This section searches 10 crystals of three elements for an estimated Vickers hardness of 6.91 GPa within 0.30 GPa, calculating one candidate after another with PET-OMat-S in UPET. Earlier calculations give the following values of mean nearest-neighbour distance for the candidates.

| candidate | structure | mean nearest-neighbour distance (Å) |
|---|---|---|
| Al4P3N | P-43m | 2.1379 |
| GaAlN2 | P-4m2 | 1.9223 |
| Al3InP4 | P-43m | 2.4142 |
| In3As2P | P3m1 | 2.6292 |
| Ga3As2P | I-4m2 | 2.4456 |
| Al4PN3 | P3m1 | 1.9593 |
| Al3As2P | Imm2 | 2.4185 |
| Al2SbAs | Pmm2 | 2.5481 |
| Al3GaSb4 | Amm2 | 2.6946 |
| InAlSb2 | R3m | 2.7402 |

For crystals of three elements, earlier results indicate that the estimated Vickers hardness is mostly lower where the mean nearest-neighbour distance is larger. The search uses this as a guide. The first candidate is Al4PN3, with an estimated Vickers hardness of 12.04 GPa. Since the value lies above the target, Al3InP4 is chosen for its larger mean nearest-neighbour distance of 2.4142 Å. It yields 6.32 GPa. The result falls short of the target. The next candidate has a smaller mean nearest-neighbour distance: Al4P3N (2.1379 Å), giving 8.23 GPa. No untried candidate has a mean nearest-neighbour distance in the interval from 2.1379 Å to 2.4142 Å, which is where the results and the search rule put the wanted crystal. The search therefore stops here, after three runs. Of the crystals computed, Al3InP4 came closest, with 6.32 GPa.